MgZnO2 (R3m): determination of the pressure required for a specified maximum zone-centre phonon frequency without LO shift

The task is to find the pressure at which the maximum zone-centre phonon frequency without LO shift of MgZnO2 (R3m) reaches 546 cm⁻¹, to within 3 cm⁻¹. Calculations with PBE in VASP are used to answer it. The settings that can be calculated are 0, 3, 6 and 12 GPa. Values in between cannot be run.

A first calculation at 12 GPa yields 592 cm⁻¹. Because the first setting was at the edge of the range and its value was too high, the remaining settings all lie in one direction. 6 GPa follows and returns 561 cm⁻¹. A straight line through the last two runs reaches the target at about 3.1 GPa. The nearest available setting is 3 GPa, which gives 545 cm⁻¹. That lies within tolerance, and no further runs are needed.